At what share of Si replaced by Ge does the Debye temperature of Si5SnC6 (Cm) reach 643 K, to within 10 K? We answer this with calculations using PET-OMAD-S in UPET. The runs are restricted to 0, 20, 60, 80 and 100 %, and no other settings can be used.

At 0 %, the first calculation gives 871 K. At the extreme setting the value is too high. With no setting further out to try, the search has to continue on the opposite side, and 60 % is the next candidate. Its result is 712 K. From a straight line through the two most recent points, the target lies near 86 %. At 80 %, the nearest available setting, the result is 674 K. A straight line through the last two runs reaches the target at about 96 %. The nearest available setting is 100 %, which gives 638 K. As this falls within the tolerance, we stop the search, having made four runs in total.